Task: find the biaxial strain in the (010) plane at which Sc2ZrAs2Se2 (Pmmm) has a density of 4.907 g/cm³, give or take 0.020 g/cm³. Each run uses PBEsol in VASP. Bear in mind that the runs are limited to 0, +1.5, +3 and +4.5 %.

Run one, at +1.5 %, returns 5.164 g/cm³. So far the value is too high. Since stretching a crystal usually lowers its density, the search moves to +3 %. The result is 5.033 g/cm³. A straight line through the last two runs reaches the target at about +4.4 %. The nearest setting available is +4.5 %. It gives 4.906 g/cm³. This meets the target of 4.907 g/cm³. We stop here.